### Search among crystals that contain niobium for a chosen density

This section describes a search among 11 crystals that contain niobium for a density of 4.525 g/cm³, within a tolerance of 0.200 g/cm³. Each candidate was calculated in turn with mBEEF as implemented in VASP.

We list below the mean atomic mass of all candidates, which is known beforehand.

```
candidate,structure,mean atomic mass (u)
TiNbAlC,P-3m1,44.94
Ta3NbMo4,P4/mmm,127.44
Hf3Nb3B4,Amm2,85.74
Nb6AlPb,Pm-3,98.95
Nb6AlIn,Pm-3,87.40
KNaNb2O6,R3m,34.39
HfNb5B4,P4/m,68.63
TiNbSi,P-62m,56.29
LiNbO3,R3c,29.57
NbAs,WC type,83.91
ZrNbWC3,P3m1,67.33
```

Among crystals that contain niobium, a higher mean atomic mass mostly goes with a higher density, according to earlier results. This guides which candidate to try next.

1. A first calculation for Ta3NbMo4 gives 13.070 g/cm³.
2. The value lies above the target. A crystal with a lower mean atomic mass is therefore next: KNaNb2O6, whose mean atomic mass is 34.39 u. It gives 4.420 g/cm³.

With this result, the crystal is identified after two runs.